In this example, runs with PBE+D3(BJ) in VASP are made at different settings of biaxial strain in the (001) plane until the mean nearest-neighbour distance of W4TeSe7 (Pm) lies within 0.001 Å of 2.558 Å. The setting can take only the values -1.6, -0.8, 0, +0.8 and +1.6 %, and each run uses one of these.

At 0 %, the starting point, the result is 2.551 Å. So far the value is too low. It is known that stretching a crystal usually moves its atoms apart. The search therefore moves to +0.8 %, with the result 2.556 Å. The direction was right, but the value is still short of the target. A run further along, at +1.6 %, gives 2.561 Å. The target of 2.558 Å falls between the results of two adjacent settings, +0.8 % and +1.6 %. Both miss the tolerance. The nearer result belongs to +0.8 % and is 2.556 Å. On a straight line between the two results, the target is reached at about +1.12 %.

All runs described above are collected in the following table in the order of execution.

```
strain (%),mean nearest-neighbour distance (Å)
0,2.551
0.8,2.556
1.6,2.561
```